# Finding a crystal with a set minimum direct gap among crystals that contain germanium

Goal: find among 15 crystals that contain germanium a crystal whose minimum direct gap is 4.6 eV, within 0.2 eV. Each candidate was calculated separately with r2SCAN+D3(BJ) in the unnamed plane-wave code. Earlier calculations had given the mean nearest-neighbour distance for every candidate, as shown in the following table.

| candidate | structure | mean nearest-neighbour distance (Å) |
|---|---|---|
| ZnGeO3 | R-3 | 1.8908 |
| Ba2SiGeN4 | I-4 | 2.0236 |
| GeO2 | P3_121 | 1.7411 |
| ZrHf2GeO8 | R3m | 2.1053 |
| Si4GeC5 | R3m | 1.8876 |
| Zn2GeSnN4 | Pc | 1.9234 |
| GeSnSe2S2 | P3m1 | 2.5508 |
| GeSbTe3 | R-3 | 2.6559 |
| SiGeO4 | I4_1/a | 1.6607 |
| Ge2As2O | Cmc2_1 | 2.0551 |
| SiGeO4 | Cmmm | 1.7989 |
| Zn2GeSnAs4 | I-4 | 2.4585 |
| ZnGeP2 | I-42d | 2.3292 |
| GeF4 | C2/c | 1.6909 |
| GeSe2 | I-42d | 2.3661 |

We used a trend from earlier results for crystals that contain germanium: those with a larger mean nearest-neighbour distance mostly have a smaller minimum direct gap.

First calculated was Si4GeC5, with a minimum direct gap of 3.7 eV. Since the result was too low, we chose GeO2, with a smaller mean nearest-neighbour distance (1.7411 Å). Its result was 4.3 eV. Following a straight line through the last two points, we aimed for a mean nearest-neighbour distance of about 1.6679 Å. The nearest remaining crystal, SiGeO4 (I4_1/a) at 1.6607 Å, gave 4.5 eV. It was within the tolerance, so this crystal was the one sought and the search stopped.